# Finding the strain along [100] under uniaxial stress that gives FeNiP4 (P2/m) the uniaxial stress we want

For FeNiP4 (P2/m), we look for the strain along [100] under uniaxial stress that brings the uniaxial stress to 1.81 GPa, within 0.20 GPa. Each run uses PET-OMat-S in UPET 0.3.1. Here the calculations cover -1, -0.5, +0.5 and +1 % and no other settings.

We start at -0.5 % and get -1.19 GPa. Right now we are too low. Here the physics helps: more stretching needs more tensile stress. That points us to +0.5 %, which gives 0.75 GPa. The linear estimate from the last two runs puts the target at about +1.05 %. So we go to +1 %, the nearest setting we have, which gives 1.82 GPa. This one lands close enough to 1.81 GPa, inside the tolerance, and the search ends.

Below, the runs appear in the order we made them, each one as described above.

| strain (%) | uniaxial stress (GPa) |
|---|---|
| -0.5 | -1.19 |
| 0.5 | 0.75 |
| 1 | 1.82 |